**Locating a chosen density among crystals that contain rhodium**

The goal is a crystal with a density of 5.700 g/cm³, within 0.400 g/cm³. The candidates are 12 crystals that contain rhodium. We compute them one after another with PET-OMat-S in UPET. The mean atomic mass is already known for every candidate, as listed below.

| candidate | mean atomic mass (u) |
|---|---|
| TaRhW2 (P4/mmm) | 162.9 |
| RhIrW2 (Pmma) | 165.7 |
| Rh3Ru7 (P3m1) | 101.6 |
| Al5Ni2Cu2Rh (Cm) | 48.2 |
| Al5Cu4Rh3 (Cmm2) | 58.2 |
| Al3CoNiRh (P4mm) | 50.2 |
| CoCuRhMo (I-4m2) | 80.3 |
| Al3NiPtRh (P4mm) | 72.9 |
| Cu2RhIr (P3m1) | 105.6 |
| LaSmNi2Rh2 (Imm2) | 102.1 |
| Co2Pt3Rh (P4/mmm) | 134.3 |
| Mn2CoRhGe2 (P-6m2) | 69.5 |

The choice of candidates follows a trend in earlier results for crystals that contain rhodium. There, a higher mean atomic mass mostly comes with a higher density.

1. The first candidate is Mn2CoRhGe2. Its density comes out as 8.658 g/cm³.
2. Since the value is above the target, we try Al5Ni2Cu2Rh, with a lower mean atomic mass of 48.2 u. This gives 5.793 g/cm³.

The target, 5.700 g/cm³, is thus met by this crystal. In total the search took two runs.